# Si3GeO8 (P2/m): the biaxial strain in the (001) plane required for a given band gap

Calculations with GLLB-SC in GPAW were used to find the biaxial strain in the (001) plane at which Si3GeO8 (P2/m) has a band gap of 5.746 eV, within 0.030 eV. Structural relaxation had been carried out beforehand with PBE. Runs can only be carried out at the following settings: -1, 0, +1 and +2 %.

At 0 %, the first run gave 5.946 eV.

Too high a value was obtained, and one run does not show which way to go. A second run at +1 % gave 5.739 eV. This lies within the tolerance, and the search was stopped after two runs.